The goal is a uniaxial stress of 4.28 GPa for HfO2 (P4_2/nmc), within 0.80 GPa. We vary the strain along [110] under uniaxial stress and calculate with HSE06 in VASP. Calculations are available only at -1.6, -0.8, +0.8 and +1.6 %.

The search begins at +1.6 %, with a result of 7.70 GPa.

Because more stretching needs more tensile stress, a result that is too high points to +0.8 %. That setting gives 3.89 GPa. This is within the tolerance of the target, so the search stops.